The question is which biaxial strain in the (10-10) plane brings the mean nearest-neighbour distance of Nb2CN (P-3m1) to 2.2014 Å, within 0.0007 Å. Calculations with r2SCAN in VASP answer it. The available settings are -0.75, 0, +0.75 and +1.5 %. No others can be run.

The search starts at 0 %. The result is 2.1990 Å. So far the result is too low. Since stretching a crystal usually moves its atoms apart, the next setting is +1.5 %. It gave 2.2033 Å. The linear estimate from the last two runs is about +0.84 %. The closest setting on offer is +0.75 %. The result is 2.2016 Å. The value falls inside the tolerance. The search took three runs in all.